## The mean nearest-neighbour distance of crystals that contain tantalum and the search for a match

Can one of 17 crystals that contain tantalum reach a mean nearest-neighbour distance of 1.92 Å? A match within 0.03 Å counts. We test candidates one after another with PBEsol, run in GPAW 26.7.0.

Here are the candidates with their mean atomic mass, which is already known.

<table>
<tr><th>candidate</th><th>mean atomic mass (u)</th></tr>
<tr><td>ScTaGe2Te2 (P4mm)</td><td>104.39</td></tr>
<tr><td>Ta3W3C5 (Cm)</td><td>104.95</td></tr>
<tr><td>TiTaSi2 (Pmm2)</td><td>71.25</td></tr>
<tr><td>TaNbB2 (Amm2)</td><td>73.87</td></tr>
<tr><td>TiTaAlC (P-3m1)</td><td>66.95</td></tr>
<tr><td>Ta5WN6 (Pmm2)</td><td>97.72</td></tr>
<tr><td>ScTaAlAs (Pm)</td><td>81.95</td></tr>
<tr><td>TaNb3Sb2As2 (Cm)</td><td>106.63</td></tr>
<tr><td>TaNbMoSi6 (P222_1)</td><td>59.81</td></tr>
<tr><td>Ta3Nb3W2 (Pmmm)</td><td>148.66</td></tr>
<tr><td>ZrTaSiGe (Pm)</td><td>93.22</td></tr>
<tr><td>ZrTaN2 (P4/mmm)</td><td>75.05</td></tr>
<tr><td>Ta2O5 (I4/mmm)</td><td>63.13</td></tr>
<tr><td>TaNb2WP4 (Amm2)</td><td>84.31</td></tr>
<tr><td>Ta2WGe3 (Cmcm)</td><td>127.27</td></tr>
<tr><td>Li2TaNbO6 (P4mm)</td><td>38.37</td></tr>
<tr><td>Mg4Ta2Se9 (P-3c1)</td><td>77.99</td></tr>
</table>

The choice follows a trend seen in earlier results for crystals that contain tantalum. In these crystals, the mean nearest-neighbour distance mostly rises with the mean atomic mass. A higher mean atomic mass usually means a larger mean nearest-neighbour distance. The first candidate is ZrTaSiGe. Its mean nearest-neighbour distance comes out at 2.59 Å. That is too high. So the next crystal should have a lower mean atomic mass. We pick Li2TaNbO6, with 38.37 u. It gives 1.94 Å. That does it. Li2TaNbO6 gives 1.94 Å, within range of 1.92 Å.